At what pressure does the minimum direct gap of GaN (zinc blende) come to 1.811 eV, within 0.010 eV? Calculations with PBEsol in Quantum ESPRESSO 7.5 answer this. The available settings are limited to 0, 2, 4, 6 and 8 GPa.

We start at 0 GPa and get 1.740 eV. The first run already used a setting at one end of the range, and its result came out too low. That leaves only the settings on one side, so the next run uses 4 GPa, which gives 1.871 eV. A linear estimate from the last two runs points to about 2.2 GPa. The nearest setting we can use is 2 GPa, and it gives 1.807 eV. This is close enough to the target, and no further runs are needed.